## Screening crystals that contain mercury for one particular minimum direct gap

Which of 12 crystals that contain mercury has a minimum direct gap of 2.440 eV, within 0.070 eV? The minimum direct gap is calculated with mTASK in VASP, one candidate at a time. The geometries used here were relaxed in advance with r2SCAN.

Each candidate comes with a known mean atomic mass:

| candidate | structure | mean atomic mass (u) |
|---|---|---|
| Cd3HgS4 | P3m1 | 83 |
| Mg2HgC3N6 | C2/m | 31 |
| Mg3Hg2Se5 | I-4m2 | 87 |
| Mg3Hg2S5 | I-4m2 | 63 |
| Ca2HgC3N6 | C2/m | 33 |
| Cu2HgGeS4 | I-42m | 66 |
| Cd3HgTe4 | P3m1 | 131 |
| HgSn2C3N6 | C2/m | 47 |
| Mg3Hg2Te5 | I-4m2 | 111 |
| HgCdTe2 | Pmc2_1 | 142 |
| Cd2HgC3N6 | C2/m | 45 |
| Zn5HgSe2S4 | P3m1 | 68 |

In earlier results for crystals that contain mercury, those with a higher mean atomic mass mostly had a smaller minimum direct gap. This rule shapes which candidate comes next.

We start with HgCdTe2. The calculation gives 0.782 eV. The result is too low. The next pick is Cu2HgGeS4, with a lower mean atomic mass of 66 u. It returns 0.752 eV. With Cu2HgGeS4, the value went the wrong way. The mean atomic mass clearly does not tell the whole story. We continue. Since the value falls short of the target, the search moves to a lower mean atomic mass and takes Mg2HgC3N6 (31 u). Its result is 2.464 eV. That makes this crystal the answer. It took three runs to find it.